Calculations with PBEsol in VASP are used to track down the biaxial strain in the (0001) plane at which the strain normal to the plane of FeNi3 (R-3m) comes to −0.580 %, allowing a margin of 0.100 %. Runs are available at -2, -1, +1 and +2 % and at no other settings.

To begin with, a run at +2 % gives −1.099 %. It is known that a crystal that is stretched in a plane usually gets thinner across it. Since the value found so far is too low, the search shifts accordingly to +1 %, where the result is −0.539 %. That falls inside the tolerance, which brings the search to a close.